**Lattice parameter c of GaBiTeSe2 (P3m1) as a function of pressure**

The pressure at which the lattice parameter c of GaBiTeSe2 (P3m1) comes to 28.751 Å, within 0.030 Å, is sought. Calculations were performed with r2SCAN+D3(BJ) in VASP. No settings other than 0, 0.5, 1 and 1.5 GPa were considered in the calculations.

The first run, at 0 GPa, gives 29.026 Å. The next run used 0.5 GPa, which gave 28.754 Å. This setting was chosen on the side indicated by physics, since pressure usually shortens the lattice parameters and the preceding value was too high. The target 28.751 Å is thereby reached within the tolerance, and no further runs were made.